The aim is to find the biaxial strain in the (11-20) plane at which the density of GaP (R-3m) reaches 4.114 g/cm³, to within 0.006 g/cm³. This is determined from calculations with PBEsol in the unnamed code. Runs can be carried out at -1, -0.5, 0, +0.5 and +1 %, and nowhere in between.

The initial calculation, at +1 %, returns 4.079 g/cm³.

At this stage the result is too low. It is known that stretching a crystal usually lowers its density, so the search moved to +0.5 %, which gave 4.110 g/cm³. The result is within the tolerance, and no further runs are needed.